## Finding the strain along [100] under uniaxial stress that gives Al2CdTe4 (I-4) a chosen transverse strain

The task was to set the strain along [100] under uniaxial stress so that Al2CdTe4 (I-4) had a transverse strain of 0.7 %, within 0.1 %. Calculations with MACE-MPA-0 in MACE 0.3.16 answered it. We could run the calculations at -2, -1, +1 and +2 % and at no other settings.

At −1 %, the first run gave 0.3 %.

A crystal that is stretched in one direction usually shrinks across it. The value so far was too low, so this fixed the side to search. We ran −2 % and obtained 0.7 %. That fell within the tolerance. No further run was needed.